Which of 14 crystals that contain titanium has a maximum zone-centre phonon frequency without LO shift of 381 cm⁻¹, within 30 cm⁻¹? The maximum zone-centre phonon frequency without LO shift is calculated for one candidate at a time, with SevenNet-0 in SevenNet 0.13.0.

Each candidate has a known volume per atom. These values come from earlier calculations and are listed below.

```
candidate,structure,volume per atom (Å³)
TiTaSiC,R3m,13.4
TiAl12,Im-3,16.7
SrTi2SnO6,Fm-3m,12.3
TiTa,Cmmm,17.7
MgTi2Se2S2,C2/m,19.3
Hf2Ti3TaN6,Cm,10.6
SrZrTi2O6,P4/mmm,11.9
Hf2TiTaSi4,Pm,16.2
Ti2TaSiC2,P-6m2,12.4
TiVO4,I-4m2,11.6
ZrTiGe2O6,Fm-3m,12.9
ZrTi2,P6/mmm,19.4
HfTiCN,I-4m2,11.1
TiNbO4,P2_1,12.1
```

We can use a trend here. Earlier results for crystals that contain titanium show that the maximum zone-centre phonon frequency without LO shift is mostly lower where the volume per atom is larger. This points to the next candidate.

For TiNbO4, the first candidate, the calculation gives 656 cm⁻¹.

Above target, so the search turns to a larger volume per atom. Hf2TiTaSi4 has 16.2 Å³ and gives 382 cm⁻¹.

It meets the tolerance. This crystal is the answer, found after two runs.